## In2SbAs (P3m1): reaching a set lattice parameter c by adjusting pressure

My target is a lattice parameter c of 7.28 Å for In2SbAs (P3m1), with a tolerance of 0.01 Å. I vary the pressure and calculate each setting with r2SCAN in GPAW. Runs are possible only at 0, 1.5, 3 and 4.5 GPa, so the answer has to come from these settings.

My first calculation was at 0 GPa. The result is 7.34 Å.

The value so far was too high. Since pressure usually shortens the lattice parameters, I moved to 1.5 GPa, on the side this points to, and obtained 7.28 Å. Since this is within the tolerance, no further runs were needed.